## Si5Ge (P-3m1): locating a target minimum direct gap as a function of strain along [0001] under uniaxial stress

The strain along [0001] under uniaxial stress at which the minimum direct gap of Si5Ge (P-3m1) reaches 0.99 eV, within 0.01 eV, is determined from LDA calculations performed with Quantum ESPRESSO 7.5. The geometries used here were obtained from an earlier relaxation with r2SCAN. No settings other than -2, -1, 0, +1 and +2 % were available for the calculations.

At 0 %, a value of 0.96 eV is obtained. This falls short of the target, and with only one run available the direction of change is unknown. A run at +2 % gives 1.02 eV. A linear estimate from the last two runs places the target near +1.0 %, so the closest available setting, +1 %, is used next and yields 0.99 eV. The target of 0.99 eV is thus met at +1 %, with 0.99 eV, after three runs.